Our aim is a crystal with a formation energy of −0.55 eV/atom, within 0.07 eV/atom, among 14 crystals that contain germanium. We calculate candidates one after the other with PBE+U in VASP. The following table collects the volume per atom of the candidates from earlier calculations.

```
candidate,structure,volume per atom (Å³)
Ca2MnGe2O7,P-42_1m,14.68
SrGdAgGe3,Fddd,23.81
Mn3CoGeO7,P6_3,11.50
EuTiGe2,Cmmm,22.10
EuMn6SiGe5,Cmcm,14.61
VCdGeO5,C2/c,12.25
RbCoGe3O8,C2,17.33
CoAg2Ge2O6,Fdd2,15.04
Tl2CoGe2O6,C222_1,16.99
Nd3EuCo3Ge8,Pmm2,19.84
Ni5Ag2Ge4O14,P-1,13.04
EuCdGeSe4,Ama2,28.78
LiMn2Ge3O9,P-1,12.73
K2VGe3O9,P6_3/m,14.77
```

Earlier results for crystals that contain germanium show that those with a larger volume per atom mostly have a higher formation energy, and this guides the choice.

1. First we calculate EuTiGe2 and obtain −0.45 eV/atom.
2. To bring the value down, we take Nd3EuCo3Ge8, a crystal with a smaller volume per atom of 19.84 Å³. The result is −0.60 eV/atom.

This crystal meets the criterion, and the search closes.